The question is which of 12 crystals of four elements has a mean nearest-neighbour distance of 2.43 Å, within 0.03 Å. The mean nearest-neighbour distance is calculated with PET-MAD-S 1.6 in UPET, one candidate at a time.

What is known beforehand is the mean atomic mass of each candidate, as given below.

```
candidate	structure	mean atomic mass (u)
SiSnPbC	Cm	92
ZnAu2SiS4	I-42m	77
NaSnBr2F	P4/mmm	64
La2SbClF2	P4mm	79
Ti2NbCN2	Imm2	38
Ca2YTaF12	C222	36
ScAl2In3N6	C2/m	44
Hf4Al2CN	P-3m1	99
YGaInN3	Imm2	53
In4SbAsN2	Pmm2	85
HfCd2GeO6	R3	57
In4Sb2AsP	P222	101
```

The choice is guided by earlier results for crystals of four elements, in which the mean atomic mass and the mean nearest-neighbour distance mostly rise together.

The search opens with ZnAu2SiS4, for which the result is 2.27 Å. Since the result lies below the target, the next candidate should have a higher mean atomic mass. The crystal SiSnPbC, with 92 u, gives 2.27 Å. As the result is too low, the search moves to a higher mean atomic mass and takes In4Sb2AsP (101 u), which comes out at 2.67 Å. The last two results, taken on a straight line, point to a mean atomic mass of about 96 u, so Hf4Al2CN is chosen, whose mean atomic mass of 99 u is closest among those left. It gives 2.42 Å. The result lies within the allowed deviation from the target, and this crystal ends the search.